I looked for a crystal among 10 point defects in crystals that contain antimony whose substitution energy is 0.638 eV to within 0.040 eV, computing one at a time with PBEsol in CP2K.

Previous calculations provide the change in volume per atom for each candidate, listed below.

| candidate | crystal structure | defect | change in volume (%) |
|---|---|---|---|
| CaSb2 | Cmcm | Ge-doped, cell of 24 atoms | −1.010 |
| GaIn4SbP4 | R3m | O-doped, cell of 30 atoms | −2.391 |
| PtSb2 | Pa-3 | In-doped, cell of 24 atoms | 0.151 |
| CdSnSb2 | R3m | Ga-doped, cell of 28 atoms | −0.969 |
| InCdSbTe | R3m | Bi-doped, cell of 28 atoms | 0.701 |
| ZrHfSbAs | P6_3mc | Ta-doped, cell of 32 atoms | −0.807 |
| AlGaIn2Sb4 | Pmm2 | Mg-doped, cell of 32 atoms | −0.839 |
| KSb | P2_1/c | Rb-doped, cell of 32 atoms | 0.790 |
| AlBSb2 | R3m | Hg-doped, cell of 28 atoms | 0.244 |
| AlNi2AuSb2 | R3m | Sn-doped, cell of 24 atoms | −0.103 |

For point defects in crystals that contain antimony, previous calculations show change in volume per atom and substitution energy mostly rising together: a larger change in volume per atom, a higher substitution energy. The choice follows from that.

1. The first candidate is Ga-doped CdSnSb2, with a substitution energy of −0.319 eV.
2. Fell short. Next, Hg-doped AlBSb2, whose change in volume per atom is larger at 0.244 %, gives 0.656 eV.

This crystal fits, so the search stops.